Which of 14 crystals of space group R-3 has a formation energy of −2.8245 eV/atom, within 0.1000 eV/atom? We calculate the formation energy for one candidate at a time, with optB88-vdW in SIESTA 5.4.2.

Earlier calculations supply one number per candidate: its mean nearest-neighbour distance. The table gives these numbers.

```
candidate  mean nearest-neighbour distance (Å)
CdPSe3                                  2.3679
NaBiO3                                  2.2043
CdAsSe3                                 2.4842
CaTiO3                                  1.9707
Ba2LaRuO6                               2.1804
CdTiO3                                  1.9640
Sr2LaRuO6                               2.1315
La2ScAlO6                               2.0473
LiBiO3                                  2.1342
Li2MoGeO6                               1.9355
ZnSiO3                                  1.8343
MgGeO3                                  1.9322
SiSn3O8                                 1.9353
AgBiO3                                  2.2309
```

Earlier results give a useful hint, at least for crystals of space group R-3. The mean nearest-neighbour distances and formation energies mostly move together. So a candidate with a larger mean nearest-neighbour distance likely has a higher formation energy. CdAsSe3 comes first. It gives −0.1972 eV/atom. That is too high. So the next crystal should have a smaller mean nearest-neighbour distance. We pick La2ScAlO6, with 2.0473 Å. It gives −3.7816 eV/atom. A straight line through the last two results puts the target at a mean nearest-neighbour distance of about 2.1640 Å. Of the crystals left, Ba2LaRuO6 comes closest, at 2.1804 Å. It gives −2.7879 eV/atom. This crystal is the one that was sought, and the search stops.